Using the unnamed code with PBE, we search for the uniaxial strain along y at which the volume per atom of ZnS (wurtzite) equals 20.84 Å³ within 0.03 Å³. The set of available settings is limited to 0, +0.7, +0.88 and +3.33 %.

At 0 %, the first calculation gives 20.18 Å³.

At this stage the value is too low. We know that stretching a crystal usually gives it more volume, so we move to +0.88 % and obtain 20.36 Å³.

From a straight line through the two most recent points, the target lies near +3.23 %. At +3.33 %, the nearest available setting, the result is 20.86 Å³.

This result is close enough to the target, so no further runs are needed.